The task is to find out at which share of W replaced by Nb the lattice parameter a of W2Te3Se (Pm) equals 6.282 Å, within 0.005 Å, using calculations with r2SCAN+D3(BJ) in the unnamed plane-wave code. We can only run the calculations at the following settings: 0, 6.25, 12.5 and 25 %. Values in between are not available.

Our first run is at 0 %. It gives 6.252 Å. Here is what we know so far: the first run used the end of the range, and its value is too low. The remaining settings all lie on one side of it. Trying 12.5 % next, we get 6.300 Å. If we draw a straight line through the last two results, it hits the target at about 7.8 %. We run the nearest available setting, 6.25 %, and get 6.280 Å. Good, that lies within the tolerance of the target value. The search ends here.